The strain normal to the plane of WMoTe2S2 (P-6m2) was to be brought to 0.762 %, within 0.080 %, by choosing the biaxial strain in the (0001) plane. Each run used rVV10 in VASP 6.6.1. Runs were possible only at -1.6, -0.8, +0.8 and +1.6 %.

At +0.8 %, the first run gave -0.493 %.

The last value came out too low. As a crystal that is stretched in a plane usually gets thinner across it, the appropriate side was clear, and -0.8 % produced 0.346 %.

A straight line through the two latest runs gave about -1.59 % for the target, so the next run was at -1.6 %, the closest available. It gave 0.754 %.

This was close enough to 0.762 % to end the search. In total it took three runs.